## Adjustment of pressure to a target lattice parameter a in Ir2Si (P6_3/mmc)

We determine the pressure for which the lattice parameter a of Ir2Si (P6_3/mmc) comes to 4.0949 Å, within 0.0030 Å, by a sequence of calculations with r2SCAN in VASP. At settings other than 0, 5, 10 and 20 GPa, no runs could be done.

The search begins at 0 GPa, where the result is 4.1628 Å. It is known that pressure usually shortens the lattice parameters. With the current value too high, the search therefore moves to 5 GPa, where the result is 4.1444 Å.

A straight line through the last two runs reaches the target at about 18.5 GPa. The nearest available setting is 20 GPa, which gives 4.0961 Å. Since this value satisfies the tolerance, the search terminates after three runs.